### The formation energy of Sr2CuO3 (Immm) as a function of share of O replaced by S

At which share of O replaced by S does the formation energy of Sr2CuO3 (Immm) reach -1.6395 eV/atom, within 0.0300 eV/atom? This is answered by calculations with PBEsol in VASP 6.6.1. Calculations are available only at the following settings: 0, 33.3, 66.7 and 100 %.

Starting at 33.3 %, the calculation gives -1.7294 eV/atom. With the value below the target and no trend yet known, the next run is at 66.7 %. It yields -1.6525 eV/atom. This is within the tolerance, so the search ends.